### Exercise: a search through crystals that contain silicon for a chosen minimum direct gap

In this exercise, we search 11 crystals that contain silicon for one with a minimum direct gap of 5.62 eV, to within 0.10 eV. Each candidate is calculated separately with LDA in SIESTA 5.4.2. For the geometry, we used structures that had already been relaxed with PBEsol. For every candidate, the mean atomic mass is known in advance. Here are the values:

```
candidate  structure  mean atomic mass (u)
TiSi3C4        P-4m2                    23
Si5Ge          I-4m2                    36
SiO2            Pccn                    20
SnSiO4            P2                    35
Si3SnC4         P3m1                    31
ZrSi2N4           Pm                    29
TiSi3O8         P3m1                    22
Ga2SiGeO7         Cm                    32
HfSi2SnO8      I-4m2                    40
Si4SnC5         P3m1                    29
Si7Ge3           R3m                    41
```

We pick candidates with one trend in mind. In earlier results for crystals that contain silicon, a higher mean atomic mass mostly came with a smaller minimum direct gap.

1. We start with Si7Ge3. Its minimum direct gap is 0.91 eV.
2. We need a higher result, which points to a lower mean atomic mass. SiO2, with 20 u, gives 5.56 eV.

The result is within the tolerance, and this crystal is the one the search was after.